One at a time, 14 crystals of space group Amm2 are calculated with PBEsol in VASP 6.6.1 until one gives a density of 4.2 g/cm³ within 0.3 g/cm³.

For every candidate, mean atomic mass is known in advance:

| candidate | mean atomic mass (u) |
|---|---|
| Pt3Ru7 | 129.3 |
| AlGa3BiAs3 | 83.7 |
| AlB3P2N2 | 18.7 |
| RbK3Hg2O4 | 66.8 |
| Ba3SrTi2O8 | 51.7 |
| NaLi2O3 | 14.1 |
| Ta3VSe10 | 98.8 |
| Na4Mg2SeS3 | 31.6 |
| TaWO5 | 63.5 |
| Li2Nb3TeS6 | 51.0 |
| In2Cu3Bi | 104.9 |
| BaBC7 | 25.8 |
| Co3Pd2RuSi3 | 63.9 |
| Co3Cu3Sb2 | 76.4 |

Within crystals of space group Amm2, previous results link a higher mean atomic mass mostly to a higher density. The next candidate is chosen with this in mind.

We begin with AlGa3BiAs3, obtaining 5.6 g/cm³.

Next is RbK3Hg2O4, whose mean atomic mass of 66.8 u is lower. Its result is 5.1 g/cm³.

Following a straight line through the last two results points to a mean atomic mass of roughly 36.4 u. The nearest candidate, Na4Mg2SeS3 with 31.6 u, gives 2.1 g/cm³.

The linear estimate for mean atomic mass is about 56.2 u. Of the remaining candidates, Ba3SrTi2O8 (51.7 u) is nearest and returns 5.9 g/cm³.

From a straight line through the two latest points, the target lies near a mean atomic mass of 42.7 u. We calculate Li2Nb3TeS6, at 51.0 u, and obtain 4.4 g/cm³.

Matching the target of 4.2 g/cm³, this crystal is the one sought, found after five runs.